To find the pressure that brings the Fermi velocity of ZrMoN2 (R-3m) to 5.175 ×10⁵ m/s (within 0.020 ×10⁵ m/s), a series of TPSS calculations was run in VASP. Prior to the calculations, each structure was relaxed with r2SCAN. Only the following settings can be checked: 0, 5, 10 and 20 GPa.

At 0 GPa, the starting point, the result is 4.824 ×10⁵ m/s.

Too low at the extreme setting means every candidate left lies on one side of it. The next run uses 10 GPa and returns 5.002 ×10⁵ m/s.

On a linear estimate the target lies at about 19.7 GPa. Running at the nearest available setting, 20 GPa, yields 5.168 ×10⁵ m/s.

Since this is within tolerance, the search ends after three runs.